Calculations with r2SCAN in VASP, one candidate at a time, should find which of 11 crystals of space group Pmn2_1 has a minimum direct gap of 0.404 eV within 0.100 eV. For each candidate, the formation energy is already known from earlier calculations:

| candidate | formation energy (eV/atom) |
|---|---|
| LaSc2AlO6 | −3.53 |
| CdSeO4 | −1.00 |
| Cu2HgSiTe4 | −0.15 |
| B2PN | −0.39 |
| CdAg2GeS4 | −0.45 |
| HfWO5 | −2.87 |
| Mg2TeSe | −1.25 |
| LaY2AlO6 | −3.52 |
| InHO2 | −1.60 |
| MgCd2S3 | −1.08 |
| Al2SbAs | −0.42 |

To choose among the candidates, the search uses what earlier results show for crystals of space group Pmn2_1, namely that a higher formation energy mostly comes with a smaller minimum direct gap. A first calculation for CdAg2GeS4 yields 1.055 eV. The result lies above the target. We therefore turn to Cu2HgSiTe4, whose formation energy of −0.15 eV/atom is higher, and obtain 0.406 eV. With this result, the search has found the crystal it needs.